We have 9 crystals of space group P312, and we want to find one with an effective electron mass of 1.446 mₑ, within 0.040 mₑ. The effective electron mass is calculated with r2SCAN in GPAW 26.7.0, one candidate at a time.

Earlier calculations give us the minimum direct gap of every candidate. These values are collected in the following table.

| candidate | minimum direct gap (eV) |
|---|---|
| SiGeO4 | 5.0 |
| HfGeO4 | 5.0 |
| PbSbAsO6 | 3.1 |
| ZnSnPbCl6 | 2.0 |
| CdMoSiO6 | 2.5 |
| SrGeTeS6 | 0.7 |
| CdSnPbCl6 | 2.2 |
| HfCdMoO6 | 2.7 |
| TiGeO4 | 4.6 |

Let us use what is already known about crystals of space group P312. For these crystals, earlier results show that a larger minimum direct gap mostly comes with a larger effective electron mass, and this helps us decide which candidate to try.

Our first choice is TiGeO4, and the calculation gives 1.911 mₑ. To bring the value down, a crystal with a smaller minimum direct gap is needed. HfCdMoO6, with a minimum direct gap of 2.7 eV, gives 1.429 mₑ. The result for HfCdMoO6, 1.429 mₑ, meets the target of 1.446 mₑ. The search is finished after two runs.